### Search for the biaxial strain in the (001) plane that yields a target density in Mg3ZnO4 (Pm-3m)

The biaxial strain in the (001) plane required for the density of Mg3ZnO4 (Pm-3m) to reach 4.63 g/cm³, within a tolerance of 0.01 g/cm³, is located by a series of PBEsol+D3(BJ) runs in SIESTA. The search was confined to the discrete settings -3, -2, -1 and 0 %.

A value of 4.56 g/cm³ results from the initial calculation at -1 %. -3 % was tried next, because the value so far was too low and stretching a crystal usually lowers its density. It gave 4.69 g/cm³.

The target is estimated at roughly -2.1 % by a straight line through the last two points. The calculation is performed at the nearest available setting, -2 %, giving 4.63 g/cm³. This result is within the tolerance, so the search was concluded.